Looking through crystals of space group C2/m that contain tin for a target value of lattice parameter a

Using the unnamed code with HISS, candidates among 10 crystals of space group C2/m that contain tin are calculated one by one until one has a lattice parameter a of 12.780 Å, within 0.100 Å.

Already available for all candidates is the mean atomic mass:

<table>
<tr><th>candidate</th><th>mean atomic mass (u)</th></tr>
<tr><td>Co2NiCuSn4</td><td>89.4</td></tr>
<tr><td>NiCuAu2Sn4</td><td>123.9</td></tr>
<tr><td>FeRu5Sn6</td><td>106.1</td></tr>
<tr><td>CoRu5Sn6</td><td>106.4</td></tr>
<tr><td>NiCuAg2Sn4</td><td>101.6</td></tr>
<tr><td>SnPb3Te4</td><td>156.3</td></tr>
<tr><td>NiCuPd2Sn4</td><td>101.2</td></tr>
<tr><td>MnRu5Sn6</td><td>106.0</td></tr>
<tr><td>SnPb3S4</td><td>108.6</td></tr>
<tr><td>SnPb3Se4</td><td>132.0</td></tr>
</table>

Guide for the choice: in earlier results for crystals of space group C2/m that contain tin, mean atomic mass and lattice parameter a mostly rise together. For Co2NiCuSn4, taken first, the lattice parameter a is 12.234 Å. The result is below target. Next comes NiCuPd2Sn4, whose mean atomic mass is higher at 101.2 u, and it gives 12.837 Å. It meets the target of 12.780 Å. This is the crystal sought.